Tuning the effective hole mass of Zr2Si2SO7 (Cm) by share of Zr replaced by Sn

The aim was to find the share of Zr replaced by Sn at which Zr2Si2SO7 (Cm) attained an effective hole mass of 1.1 mₑ within 0.1 mₑ. Calculations were performed with PBE in VASP 6.6.1. Only the settings 0, 50, 75 and 100 % were available for the calculations.

We started at 50 % and obtained 1.4 mₑ. With the value above the target and only one run available, the direction was unknown. A second run at 0 % gave 1.7 mₑ. A linear estimate from the last two runs placed the target near 100 %. The run at 100 %, the closest available setting, yielded 1.0 mₑ. The target of 1.1 mₑ was thus met within the tolerance, and no further runs were made.